# The volume per atom of ZrHfN (Pm) as a function of biaxial strain in the (001) plane

For ZrHfN (Pm), we need the biaxial strain in the (001) plane at which its volume per atom comes to 15.516 Å³ within 0.020 Å³. We find it with PBEsol runs in VASP. Any run has to use one of -1.5, -0.75, 0, +0.75 and +1.5 %.

A first run at +1.5 % returns 15.589 Å³. The value so far is too high. Since stretching a crystal usually gives it more volume, the next run uses +0.75 %, which gives 15.468 Å³. Among the available settings, none meets 15.516 Å³ within the tolerance. The two neighbours +0.75 % and +1.5 % enclose it, with +0.75 % closest at 15.468 Å³. Linear interpolation between their results gives about +1.05 %.